The question is at which strain along [11-20] under uniaxial stress the uniaxial stress of BaSi2 (CdI2 type) reaches 0.7 GPa, within 0.1 GPa. We answer it with PBEsol calculations in GPAW. Keep in mind that the calculations are available at -1.6, -0.8, +0.8 and +1.6 % and at no other settings.

Starting at -1.6 %, we obtain -1.5 GPa. The current value is too low, and more stretching needs more tensile stress. This points to -0.8 % as the next setting. The run gives -0.7 GPa. A straight line through the last two runs reaches the target at about +0.60 %. The nearest available setting is +0.8 %, which gives 0.7 GPa. That meets the target within the tolerance, which ends the search after three runs.